**Finding a target maximum zone-centre phonon frequency without LO shift among crystals that contain sulfur**

We look for a crystal with a maximum zone-centre phonon frequency without LO shift of 304.6 cm⁻¹ within 10.0 cm⁻¹ among 13 crystals that contain sulfur. Each candidate gets its own PBEsol calculation in VASP.

From earlier calculations we already know the mean nearest-neighbour distance of every candidate. The table collects these values.

```
candidate,mean nearest-neighbour distance (Å)
Mg5ZnS6 (Cmmm),2.558
Al4SeS3 (Pm),2.319
CdHg2S3 (P3m1),2.539
Mg2CdS3 (I-4m2),2.458
AlGaS3 (R-3),2.372
CdHg2S3 (I-4m2),2.538
Cd2PbSeS2 (P3m1),2.608
SnPb3Te3S (P4/mmm),3.054
La2SO2 (P-3m1),2.520
Zn2Be2SeS3 (P3m1),2.204
Ga2SiS (I-42d),2.387
HgSO4 (F-43m),1.590
Mg2HgSe2S (I-4m2),2.532
```

Earlier results on crystals that contain sulfur guide the search. In that group, crystals whose mean nearest-neighbour distance is larger mostly have a lower maximum zone-centre phonon frequency without LO shift. First we compute Zn2Be2SeS3 and find a maximum zone-centre phonon frequency without LO shift of 608.7 cm⁻¹. The result exceeds the target. Next comes Cd2PbSeS2, whose mean nearest-neighbour distance is larger at 2.608 Å, and it yields 256.2 cm⁻¹. Fitting a straight line to the last two results places the target at a mean nearest-neighbour distance of about 2.553 Å. Mg5ZnS6, at 2.558 Å, is the closest of those left, and its result is 311.5 cm⁻¹. The result satisfies the target 304.6 cm⁻¹, so the search ends here. It takes three runs.